Here the search runs over crystals, not settings: 9 crystals of four elements, each calculated in turn with PBEsol in the unnamed plane-wave code, until one has a band gap of 0.35 eV within 0.06 eV.

We start from the formation energy values of the candidates, which come from earlier calculations:

```json
[
  {"candidate": "Al3GaInP5 (R3m)", "formation energy (eV/atom)": -0.45},
  {"candidate": "Sn2PbSeS2 (Cmcm)", "formation energy (eV/atom)": -0.48},
  {"candidate": "SrTi2SnO6 (P4/mmm)", "formation energy (eV/atom)": -2.77},
  {"candidate": "Ga2Cu2Se3S (C2)", "formation energy (eV/atom)": -0.50},
  {"candidate": "ZnCd4TeS4 (I-4m2)", "formation energy (eV/atom)": -0.59},
  {"candidate": "Ta2VWC2 (P3m1)", "formation energy (eV/atom)": -0.49},
  {"candidate": "Ba2LaSbO6 (R-3)", "formation energy (eV/atom)": -2.69},
  {"candidate": "TaVMoC2 (R3m)", "formation energy (eV/atom)": -0.44},
  {"candidate": "Mg2InCuS4 (I-42m)", "formation energy (eV/atom)": -0.96}
]
```

In earlier results for crystals of four elements, the band gap mostly falls as the formation energy rises, so a higher formation energy points to a smaller band gap. This guides our choice. First comes Ta2VWC2: 0.00 eV. Too low. We pick a crystal with a lower formation energy, ZnCd4TeS4 (-0.59 eV/atom), and get 0.37 eV. That matches 0.35 eV closely enough, and we have found our crystal.